## Screening crystals of four elements by formation energy

The question: which of 13 crystals of four elements has a formation energy of -1.5385 eV/atom, within 0.0800 eV/atom? We calculate the formation energy with HSE06 in the unnamed plane-wave code, one candidate at a time.

We start from the known mean atomic mass of each candidate:

| candidate | structure | mean atomic mass (u) |
|---|---|---|
| AlGa3Bi3As | Pmm2 | 117.3 |
| ScGa2InO6 | Imm2 | 39.5 |
| LaSc3InN5 | Imm2 | 45.9 |
| In3Ag3TeSe5 | Cm | 99.2 |
| Al3Si5N9O | Pbcm | 20.2 |
| BaAl2AuGe | I4mm | 92.2 |
| SiGe4Sn3C8 | Fmm2 | 48.2 |
| Zn2AlAgTe4 | I-42m | 97.0 |
| Al2Ga4As3P3 | P3m1 | 54.2 |
| AlIn5As3N3 | P3m1 | 72.3 |
| Nb2MoCN2 | I4/mmm | 53.6 |
| Zr2Ta2CN | P3m1 | 95.1 |
| BaSr2Fe3O9 | P-3m1 | 41.6 |

Earlier results give a guide for crystals of four elements: when the mean atomic mass is higher, the formation energy is mostly higher as well. The first candidate is BaSr2Fe3O9, and its formation energy comes out as -2.0188 eV/atom. Since the result is below the target, we pick Al2Ga4As3P3, with a higher mean atomic mass of 54.2 u. Result: -0.5300 eV/atom. By a linear estimate, the target should sit at a mean atomic mass near 45.7 u. So we try LaSc3InN5, whose mean atomic mass of 45.9 u is closest, and obtain -1.3483 eV/atom. Let's close this search. Our rule and the runs so far tell us the right crystal should sit between 41.6 u and 45.9 u in mean atomic mass. There is no remaining candidate in that interval. Of everything we computed, LaSc3InN5 came closest, with -1.3483 eV/atom.